### The pressure at which Al3InN4 (P3m1) reaches a target density

We look for the pressure at which the density of Al3InN4 (P3m1) reaches 4.580 g/cm³ within 0.020 g/cm³, and answer this with PBE+D3(BJ) calculations in CP2K 2026.2. Only the settings 0, 5, 10 and 15 GPa are open to calculation.

The first run, at 0 GPa, gives 4.470 g/cm³. The current result is too low. It is known that pressure raises the density. The search accordingly steps to 10 GPa, where the value becomes 4.708 g/cm³. A straight line through the two latest results crosses the target near 4.6 GPa. We therefore calculate at 5 GPa, the nearest setting, and get 4.593 g/cm³. This is close enough to the target of 4.580 g/cm³, which ends the search after three runs.